We search 14 crystals that contain tellurium for one whose volume per atom equals 28.232 Å³ within 0.500 Å³. Each candidate in turn gets a calculation with PBE+D3(BJ) in VASP. Each candidate comes with a known mean atomic mass, as listed below:

| candidate | structure | mean atomic mass (u) |
|---|---|---|
| ScTaTe2Se2 | P-6m2 | 106.51 |
| BiSb3Te4Se2 | Pm | 124.26 |
| Mo2TeS3 | Pmn2_1 | 69.28 |
| GaAgTeSe | P-6m2 | 96.04 |
| Sn2Te3S | P2/m | 108.71 |
| VPt2Te2Se4 | P-3m1 | 112.47 |
| Ga4TeSe3 | Cm | 80.43 |
| ZrTiTe4 | Cmc2_1 | 108.25 |
| NbTeS | P-6m2 | 84.19 |
| Ti2TeSe3 | P-3m1 | 76.71 |
| Cd5Te3Se2 | R3m | 110.28 |
| TiSnTe4 | P-3m1 | 112.83 |
| SnTe5 | Cmcm | 126.12 |
| W2Mo2TeS7 | P3m1 | 75.97 |

Earlier results for crystals that contain tellurium guide the search. In these crystals, the volume per atom is mostly larger when the mean atomic mass is higher. We begin with SnTe5 and obtain 31.840 Å³. This is too high, so the next candidate has a lower mean atomic mass: Cd5Te3Se2, with 110.28 u. It gives 32.224 Å³. The value for Cd5Te3Se2 moves the wrong way. Clearly the mean atomic mass is not all that counts. Since the value is too high, we choose GaAgTeSe, with a lower mean atomic mass of 96.04 u. The calculation gives 25.797 Å³. A linear estimate gives a mean atomic mass of about 101.44 u. ScTaTe2Se2 comes nearest among the remaining candidates, with 106.51 u, and its result is 24.797 Å³. With ScTaTe2Se2, the result departs from the target despite the rule of thumb, so the mean atomic mass alone does not settle it. Since the value is too low, we choose Sn2Te3S, with a higher mean atomic mass of 108.71 u. The calculation gives 28.204 Å³. Sn2Te3S meets the target with 28.204 Å³, after five runs.